The candidates are 13 crystals of space group Pnma. The goal is a density of 7.49 g/cm³, within 0.40 g/cm³. Each candidate is calculated separately with PET-OMAD-S in UPET. The table below gives the known mean atomic mass of each candidate.

```
candidate,mean atomic mass (u)
ZrSi,59.65
K2Se3,63.02
PtWSi,135.67
VSi,39.51
RhGe,87.77
WP,107.41
K2ZrO3,36.24
TiAl,37.42
Li2HClO,13.27
Sr2Si,67.78
TiSe,63.42
CaCO3,20.02
SrCaGe,66.78
```

Earlier results cover crystals of space group Pnma. They show that a higher mean atomic mass mostly comes with a higher density. The workflow uses this to pick candidates. The first calculation is for WP. The density is 12.48 g/cm³. The value is too high. Sr2Si is calculated next, because its mean atomic mass of 67.78 u is lower. The result is 3.53 g/cm³. The last two results define a straight line in mean atomic mass. This line meets the target near 85.31 u. RhGe is nearest to that, at 87.77 u, and gives 9.84 g/cm³. Search outcome: no match. The wanted crystal should have a mean atomic mass between 67.78 u and 87.77 u, according to the results and the rule that guided the search. The remaining candidates all lie outside this range. Of the crystals computed, RhGe came closest, with 9.84 g/cm³.